# Pressure and the lattice parameter c of KScRu2O6 (P4/mmm)

At which pressure does the lattice parameter c of KScRu2O6 (P4/mmm) come to 7.4492 Å, within 0.0040 Å? The question is addressed by calculations with vdW-DF-cx, carried out in SIESTA. Calculations are available only at 0, 3, 6 and 12 GPa, so the question can be answered only for these settings.

At 0 GPa, the initial calculation yields 7.4754 Å.

It is known that pressure usually shortens the lattice parameters. With the current value too high, the search therefore continues at 3 GPa, where the result is 7.4499 Å.

The result is close enough to the target value of 7.4492 Å, so the search ends after two runs.